# A target defect formation energy among tungsten vacancies

Among 8 tungsten vacancies, a crystal with a defect formation energy of 3.7 eV within 0.1 eV is sought. The defect formation energy is calculated for one candidate at a time, with r2SCAN+rVV10 in VASP.

Values of outward shift of the neighbours from earlier calculations are available for all candidates. They are given below.

| candidate | crystal structure | defect | mean outward shift of neighbours (Å) |
|---|---|---|---|
| NbW2SnS8 | P-6m2 | W vacancy, cell of 35 atoms | 0.089 |
| W2TeSe3 | P3m1 | W vacancy (site 3 of 4), cell of 35 atoms | -0.035 |
| W4TeSe7 | P3m1 | W vacancy (site 3 of 4), cell of 35 atoms | 0.027 |
| WTeS | P-6m2 | W vacancy (next to 6 Te), cell of 35 atoms | -0.092 |
| W2Te2SeS | P3m1 | W vacancy (next to 3 S and 3 Se), cell of 23 atoms | 0.053 |
| WTe2 | P6_3/mmc | W vacancy, cell of 23 atoms | -0.040 |
| NbW2MoSe8 | Pmm2 | W vacancy (site 2 of 2), cell of 23 atoms | 0.005 |
| WSeS | P-6m2 | W vacancy (next to 6 Se), cell of 23 atoms | -0.022 |

Among tungsten vacancies, a larger outward shift of the neighbours has mostly gone with a higher defect formation energy in earlier results. The choice of candidate is guided by this.

1. For the W vacancy in W4TeSe7, the first candidate, a defect formation energy of 5.1 eV is obtained.
2. A smaller outward shift of the neighbours is sought because the last value is too high. The candidate the W vacancy in W2TeSe3 (-0.035 Å) is taken and gives 3.5 eV.
3. A straight line through the last two results puts the target at an outward shift of the neighbours of about -0.027 Å. Of the remaining candidates, the W vacancy in WSeS comes nearest (-0.022 Å) and gives 5.0 eV.

The search is closed without a match. An outward shift of the neighbours between -0.035 Å and -0.022 Å is called for by the results and the search rule, but none of the untried candidates lies in that interval. The nearest value was found for the W vacancy in W2TeSe3 (3.5 eV).